# Tuning the distance to the site's neighbours of NiRu2 (P-3m1) by share of Ru replaced by Co

For NiRu2 (P-3m1), the share of Ru replaced by Co that gives a distance to the site's neighbours of 2.5797 Å, within 0.0020 Å, is sought with PBEsol calculations in VASP. Available settings for runs: 0, 5.56, 12.5 and 25 %, and none in between.

The search starts at 0 % and gets 2.6103 Å. The first run used the extreme setting and gave a value that is too high, so only settings on one side remain. The next is 5.56 %, which gives 2.5827 Å. Not far enough yet. Continuing to 25 % gives 2.5449 Å. One side of the target is at 5.56 %, the other at 25 %. The run at 12.5 %, between them, gives 2.5785 Å. This is within tolerance of the target, 2.5797 Å, and the search ends after four runs.